# Finding the pressure that gives Zr (hcp) the wanted basal-plane Drude plasma energy

At which pressure does Zr (hcp) have a basal-plane Drude plasma energy of 4.167 eV? We accept a deviation of 0.020 eV. The calculations use PBEsol in the unnamed plane-wave code. Pick the setting from this list: 0, 2, 4 and 6 GPa. Other values cannot be run.

The search starts at 0 GPa, with a result of 3.991 eV. Our first run took an end setting. The value came out too low. So we can only move in one direction. We try 4 GPa and get 4.168 eV. That meets the target of 4.167 eV. No more runs are needed.